## Mean nearest-neighbour distance across crystals of three elements: finding a match to the target

The aim is to find, among 13 crystals of three elements, a crystal whose mean nearest-neighbour distance is 1.869 Å to within 0.030 Å. Each candidate is calculated in turn with PET-OMat-S+D3(BJ) using UPET. Below are the candidates together with their mean atomic mass, which is known already.

| candidate | structure | mean atomic mass (u) |
|---|---|---|
| AlIn2P3 | Imm2 | 58 |
| CaTiO3 | cubic perovskite | 27 |
| TaIrTe4 | Pmn2_1 | 147 |
| AlGa4Sb5 | R3m | 91 |
| Zn3Cd2S5 | R3m | 58 |
| Al5As4P | I-4 | 47 |
| Al6TeO12 | R-3 | 25 |
| MgH2O2 | P-3m1 | 12 |
| Be3CdSe4 | P-43m | 57 |
| ZnPbP2 | I-42d | 84 |
| MgSn2O3 | C2/m | 52 |
| Zr3Si3N8 | R-3m | 34 |
| B4SbP3 | P-43m | 32 |

The choice of candidates is guided by earlier results for crystals of three elements, in which a higher mean atomic mass has mostly gone together with a larger mean nearest-neighbour distance. First up is B4SbP3, with a result of 2.009 Å. The result is too high, so a crystal whose mean atomic mass is lower comes next. That is Al6TeO12 (25 u), which gives 1.879 Å. That matches the target of 1.869 Å, and the search ends after two runs.